The aim is to find the pressure at which ZrSi2GeO8 (P3) has a minimum direct gap of 4.82 eV, within 0.01 eV. Method: PBE in CP2K. All geometries come from an earlier relaxation with r2SCAN. The search is limited to 0, 2, 4 and 8 GPa, as runs at other settings are not possible.

Starting at 0 GPa gives 4.65 eV.

Starting at the extreme setting left a value that is too low. Every remaining setting lies on one side. The next run uses 2 GPa and gives 4.77 eV.

Still short of the target after a step in the right direction. At 4 GPa the result is 4.82 eV.

Close enough to the target. Search finished after three runs.

The table gives every run from this text in the order it was made.

```
pressure (GPa)  minimum direct gap (eV)
0                                  4.65
2                                  4.77
4                                  4.82
```